At which share of Cl replaced by I does the formation energy of Ca6As2Br3Cl3 (P-4m2) equal -1.81 eV/atom, within 0.01 eV/atom? PBEsol calculations in Quantum ESPRESSO are used to answer this. Runs are available at 0, 33.3, 66.7 and 100 % and at no intermediate or further settings.

The first calculation is done at 33.3 % and gives -1.89 eV/atom. Too low a value was obtained. With only one run the direction is unknown, so a second one is done at 0 %. It gives -1.98 eV/atom. The straight line through the two most recent results crosses the target at about 63 %. At 66.7 %, the nearest setting available, the result is -1.81 eV/atom. This is within the tolerance, so the search ends after three runs.